# Searching crystals of space group P2_12_12 for a wanted volume per atom

We looked for a crystal with a volume per atom of 8.694 Å³, give or take 0.400 Å³, among 12 crystals of space group P2_12_12. Candidates were calculated one by one with PET-OMat-S in UPET.

For each candidate, the mean atomic mass is already available:

```
candidate	mean atomic mass (u)
OsAsP	98.7
ZrTiO4	33.8
FeSeS	55.6
HfNbO4	55.9
FeRuSb4	107.3
WMoC	97.3
HfTiO4	48.4
HfVO4	48.9
HfSnO4	60.2
ZrHfO4	55.6
ZrTiS4	44.6
SiGeO4	27.5
```

In earlier results for crystals of space group P2_12_12, the ones with a higher mean atomic mass have mostly had a larger volume per atom too. We use this to pick the next candidate. A first calculation for HfSnO4 gives a volume per atom of 12.391 Å³. Since that is too high, we pick SiGeO4, whose mean atomic mass is lower at 27.5 u. Its result is 8.686 Å³. That matches the target of 8.694 Å³, so the search ends here.